## Ti2Ta2NbVC6 (Amm2): the strain along [001] under uniaxial stress required for a given volume per atom

Calculations with r2SCAN in VASP 6.6.1 were used to find the strain along [001] under uniaxial stress at which Ti2Ta2NbVC6 (Amm2) has a volume per atom of 10.454 Å³, within 0.020 Å³. Only -4.5, -3, -1.5 and 0 % are available as settings for these runs.

A value of 10.549 Å³ was obtained from the first run, at 0 %. So far the value is too high. The next setting, -3 %, was picked on the side indicated by the fact that stretching a crystal usually gives it more volume, and it gave 10.348 Å³. The last two runs, joined by a straight line, reach the target at about -1.4 %. The run at -1.5 %, the nearest available setting, gave 10.448 Å³. With this result the target of 10.454 Å³ is reached within the tolerance, and the search was ended after three runs.